For SiGe2SnO8 (P-1), the biaxial strain in the (001) plane was sought at which the mean nearest-neighbour distance equals 1.8376 Å, within 0.0010 Å. The answer was obtained from PBEsol calculations in the unnamed plane-wave code. The settings at which runs are possible are limited to -1, 0, +1 and +2 %.

A first run was made at 0 % and gave 1.8443 Å. So far the value is too high. The next setting, -1 %, was picked on the side indicated by the fact that stretching a crystal usually moves its atoms apart, and it gave 1.8372 Å. With this result the target of 1.8376 Å is reached within the tolerance, and the search was ended after two runs. By interpolation between the runs, exactly 1.8376 Å would be reached at about -0.94 %.